The question is this. Which of 14 crystals of space group I-4 has a transverse speed of sound of 3.008 km/s, within 0.050 km/s? The transverse speed of sound is calculated for one candidate at a time, with PBEsol in VASP 6.6.1. The table gives the mean atomic mass of each candidate. These values are known in advance.

```
candidate	mean atomic mass (u)
Li2LuYF8	35.81
Mg2SiGeP4	34.15
BeSO4	17.51
Al4Sb2AsP	57.17
BeMoO4	28.16
Ga4InAs5	76.83
YAl2InN4	39.21
GeCO4	24.77
Ba2WTeO8	59.51
Ga4InSb5	100.25
BaSrW2O8	60.05
Ga4InP5	54.86
Al2CuAgS4	44.20
AlPO4	20.33
```

For crystals of space group I-4, earlier results indicate that the mean atomic mass and the transverse speed of sound tend to move in opposite directions. This informs which candidate to try.

The first candidate is Mg2SiGeP4. Its transverse speed of sound comes out as 3.418 km/s.

Too high. We move to a higher mean atomic mass and select Ga4InP5, with 54.86 u. There the value is 3.328 km/s.

The value is too high. A higher mean atomic mass is called for, so Ga4InAs5 comes next (76.83 u). The result is 2.690 km/s.

The last two results define a straight line. It reaches the target at a mean atomic mass of about 65.88 u. Among those left, BaSrW2O8 is closest, at 60.05 u, and gives 2.098 km/s.

Against expectation, BaSrW2O8 moved away from the target. The mean atomic mass is a useful guide, but not a complete one. We proceed. Being below the target, this calls for a lower mean atomic mass. Al4Sb2AsP, at 57.17 u, gives 3.033 km/s.

This is the crystal we were looking for.